## Finding the thickness of a hydrogen-capped film with (110) faces that gives SiC (zinc blende) a chosen ionisation energy

Suppose we need the ionisation energy of SiC (zinc blende) to be 5.23 eV, within 0.01 eV. We find the thickness of a hydrogen-capped film with (110) faces that achieves this by calculating with PBEsol in VASP 6.6.1 at one setting after another. The calculations can only be run at the following settings: 4.6, 7.7, 10.8 and 13.9 Å.

The first run, at 7.7 Å, gives 5.11 eV.

The value is below the target. With only one point we cannot yet say in which direction to move, so we try 4.6 Å next and get 5.23 eV.

This meets the target within the tolerance, and the search stops here. All together, two runs were made.